# Tuning the volume per atom of YAl2Ga2InP6 (Cm) by biaxial strain in the (010) plane

This search seeks the biaxial strain in the (010) plane for which YAl2Ga2InP6 (Cm) has a volume per atom of 22.10 Å³, with a tolerance of 0.04 Å³. Each run is a PBEsol calculation performed in VASP. Within this study, a crystal can be evaluated at -2.4, -1.6, -0.8 and 0 % only.

At 0 %, the initial calculation yields 22.60 Å³. So far the value is too high. It is known that stretching a crystal usually gives it more volume. The search therefore moves to -1.6 %, and the result is 22.17 Å³.

The last step brought the value closer but fell short, so the setting is advanced to -2.4 %. The result is 21.97 Å³. The search ends without a setting that satisfies the tolerance. Between the neighbouring settings -2.4 % and -1.6 % the result passes the target of 22.10 Å³, but neither is close enough. The best available is -1.6 %, at 22.17 Å³. Linear interpolation places the target at about -1.88 %.